**Target shortest interatomic distance of Ti (hcp) reached through the uniaxial strain along x**

At which uniaxial strain along x does the shortest interatomic distance of Ti (hcp) come to 2.848 Å, within 0.002 Å? This is determined with r2SCAN in the unnamed code. No settings other than -3, -2.5, -2, -1.5, -1, -0.5 and 0 % were considered in the runs.

The first calculation, at -1 %, results in 2.861 Å.

It is known that stretching a crystal usually moves its atoms apart. As the current value is too high, -2 % is run next and gives 2.848 Å.

With this, the tolerance is satisfied. In total, two runs were made.